Among 14 crystals that contain sulfur, we look for one whose Debye temperature comes to 335.1 K, allowing 8.0 K either way. We calculate the Debye temperature with PET-OMat-S in UPET, one crystal at a time.

The table below lists the mean nearest-neighbour distance of each candidate, known from earlier calculations.

```
candidate   structure  mean nearest-neighbour distance (Å)
MgCdSeS          Pmm2                               2.5373
MgPb2Se2S       P-3m1                               2.8960
MoCS           Cmc2_1                               1.9022
Cd4TeS3         Pm-3m                               2.8470
Mg2SeS          P-4m2                               2.5096
Zn3Cd2TeS4        R3m                               2.4459
GaCo4AuS8       F-43m                               2.2749
Y2MgS4          P-6m2                               2.5292
ZnHgS2             Cm                               2.4159
AlCdSbS           R3m                               2.4810
Mg3Zn3SeS5       P3m1                               2.3959
LaFeSO2        P4/mmm                               2.2586
Rb2Li2SeS      P2_1/m                               2.8231
Ge4SeS3          Cmmm                               2.7296
```

Earlier results for crystals that contain sulfur show that those with a larger mean nearest-neighbour distance mostly have a lower Debye temperature. We can use this to guide our choice among the candidates.

We begin the search with Y2MgS4. The result is 196.5 K. Too low. So the next pick has a smaller mean nearest-neighbour distance. LaFeSO2, with 2.2586 Å, gives 415.6 K. The last two results define a straight line, and that line meets the target at a mean nearest-neighbour distance of about 2.3580 Å. Of the remaining candidates, Mg3Zn3SeS5, with 2.3959 Å, is the best match. It gives 322.6 K. Too low, so next comes GaCo4AuS8 with a smaller mean nearest-neighbour distance of 2.2749 Å, giving 406.1 K. Here the search stops without a result. If we follow the rule that guided it and look at the values gathered so far, the mean nearest-neighbour distance we are after should be between 2.2749 Å and 2.3959 Å. No untried candidate sits inside those bounds. Of all the crystals we computed in four runs, Mg3Zn3SeS5 came closest, with a value of 322.6 K.